We ask at which strain along [100] under uniaxial stress the volume per atom of CdZnS2 (P-4m2) reaches 22.86 Å³, within 0.02 Å³. We answer this with PBE calculations in CP2K. Calculations are available only at -4.5, -3, -1.5 and 0 %.

The first run, at −4.5 %, gives 22.69 Å³.

The result to date is too low. The next step follows from the fact that stretching a crystal usually gives it more volume. Setting −3 % gives 22.85 Å³.

This is within the tolerance, so no further run is needed.